The question here is at which pressure the mean nearest-neighbour distance of Sr2TaAlO6 (P4/mmm) reaches 2.055 Å, within 0.002 Å. It is answered with r2SCAN calculations in VASP. For this question the available runs cover 0, 2, 4, 6 and 8 GPa only.

The first run, at 0 GPa, gives 2.084 Å. So far the result is too high. It is known that pressure usually brings the atoms closer together, so 4 GPa is the natural next step, and it gives 2.069 Å.

A linear estimate from the last two results puts the target near 7.7 GPa, so the next run is at 8 GPa, the closest setting available, and gives 2.054 Å. With this the result falls inside the tolerance, so no further runs are needed.